Among 10 crystals of space group Pna2_1, a crystal is sought whose volume per atom is 12.82 Å³, within 0.60 Å³. Each candidate is calculated in turn with r2SCAN, using VASP 6.6.1. The following table lists the mean atomic mass of each candidate, which is already known.

\begin{tabular}{lr}
\hline
candidate & mean atomic mass (u) \\
\hline
ZnCl2 & 45.43 \\
ScInN2 & 46.95 \\
WMoC & 97.27 \\
AlAgO2 & 41.71 \\
CdSb2 & 118.64 \\
CdAs2 & 87.42 \\
LiInSe2 & 69.93 \\
LiGaO2 & 27.17 \\
ZnSnN2 & 53.03 \\
CdP2 & 58.12 \\
\hline
\end{tabular}

Earlier results for crystals of space group Pna2_1 show that those with a higher mean atomic mass mostly have a larger volume per atom. This guides the choice of candidates. For the first candidate, CdP2, the volume per atom is found to be 23.35 Å³. As the value is above the target, LiGaO2 is tried next, having a lower mean atomic mass (27.17 u). It yields 10.77 Å³. By a linear estimate from the last two results, the target corresponds to a mean atomic mass of about 32.21 u. The nearest remaining candidate is AlAgO2, at 41.71 u. It gives 12.73 Å³. This crystal is the one sought, and the search ends here.